**The biaxial strain in the (001) plane that gives TiSb2 (I4/mcm) a chosen density**

Runs with PET-OMat-S in UPET search for the biaxial strain in the (001) plane that brings the density of TiSb2 (I4/mcm) to 7.23 g/cm³, within 0.01 g/cm³. The available settings are 0, +0.5, +1 and +1.5 %, and nothing in between can be run.

Run one: 0 %, giving 7.34 g/cm³. So far the result is too high, and stretching a crystal usually lowers its density. That points to +1 %, which gives 7.24 g/cm³. Here the search ends, since the result is within the tolerance.